Which of 11 crystals with the cubic perovskite structure has an elastic constant C12 of 46 GPa, within 3 GPa? The elastic constant C12 is calculated for one candidate at a time, with r2SCAN in the unnamed code.

The volume per atom of each candidate is known from earlier calculations and is listed below.

| candidate | volume per atom (Å³) |
|---|---|
| BaSiO3 | 10.9 |
| SrGeO3 | 11.0 |
| BaTiS3 | 22.4 |
| BaTiSe3 | 25.8 |
| KTaO3 | 12.7 |
| LiTaO3 | 12.1 |
| NaTaO3 | 12.3 |
| CaGeO3 | 10.4 |
| TaAgO3 | 12.4 |
| BaTiO3 | 12.7 |
| BaGeO3 | 12.0 |

Earlier results indicate that, for crystals with the cubic perovskite structure, the elastic constant C12 is mostly lower where the volume per atom is larger. The choice of candidates follows this pattern.

First in line is BaTiS3, with a calculated value of 53 GPa. Too high. A larger volume per atom should help, so BaTiSe3 (25.8 Å³) comes next and yields 48 GPa. The result is close enough to 46 GPa, so this crystal is the one the search was looking for.